# Determination of the biaxial strain in the (0001) plane at which Si3N4 (P31c) attains a specified density

Calculations with PET-MAD-S 1.6 in UPET 0.3.1 are used to establish the biaxial strain in the (0001) plane that gives Si3N4 (P31c) a density of 3.17 g/cm³, to within 0.01 g/cm³. The available settings are restricted to -1, -0.5, 0, +0.5 and +1 %.

The search is begun at 0 %, where 3.19 g/cm³ is found. A value that is too high has been obtained up to this point. Given that stretching a crystal usually lowers its density, the next run is made at +1 %. The result is 3.14 g/cm³.

A straight line through the last two runs reaches the target at about +0.40 %. The nearest available setting, +0.5 %, gives 3.17 g/cm³. The tolerance is met, and no further runs are needed. In all, three runs were made.